**Choosing the biaxial strain in the (001) plane that gives SrTiO3 (P4mm) a wanted minimum direct gap**

The task is to find the biaxial strain in the (001) plane that gives SrTiO3 (P4mm) a minimum direct gap of 2.18 eV. The result may differ from the target by 0.01 eV. Each run uses PBEsol in the unnamed code. Runs can be carried out at -0.8, 0, +0.8 and +1.6 % and at no other settings.

At 0 %, the first run gives 2.28 eV. This value is too high. One run does not show which way to go. A second run is therefore made at +0.8 %. It gives 2.18 eV. That meets the target of 2.18 eV. No further runs are needed.